# The energy above the undeformed crystal of InP (zinc blende) as a function of the shear strain ε_xy

This part of the report searches for the shear strain ε_xy that gives InP (zinc blende) an energy above the undeformed crystal of 5.5 meV/atom, within 0.2 meV/atom, based on calculations with PBE in the unnamed plane-wave code. Only the settings +0.86, +1.14, +1.43, +1.71 and +2 % were available for the runs.

A first run was made at +1.43 % and gave 2.8 meV/atom. It is known that the energy rises as the crystal is deformed further. As the current value was too low, this pointed towards +2 %, and that run returned 5.5 meV/atom. As this falls within the allowed deviation from 5.5 meV/atom, the search stopped here, having taken two runs in total.